Determination of the strain along [100] under uniaxial stress at which Ti3MoSi3Ge (Pmm2) attains a specified density

At which strain along [100] under uniaxial stress does the density of Ti3MoSi3Ge (Pmm2) come to 5.658 g/cm³, to within 0.005 g/cm³? This is answered here by r2SCAN calculations using VASP. Runs are limited to the following settings: -3, -2, -1 and 0 %.

At 0 %, a value of 5.566 g/cm³ is obtained. Because stretching a crystal usually lowers its density, a value that is too low indicates on which side the search should continue. Accordingly, -1 % is tried next, and 5.597 g/cm³ is obtained.

A linear estimate from the last two results places the target near -3.0 %. The closest setting available is -3 %, which yields 5.659 g/cm³. The tolerance is met, and no further runs are needed. In all, three runs were made.

The runs described above are listed below in the order in which they were carried out.

| strain (%) | density (g/cm³) |
|---|---|
| 0 | 5.566 |
| -1 | 5.597 |
| -3 | 5.659 |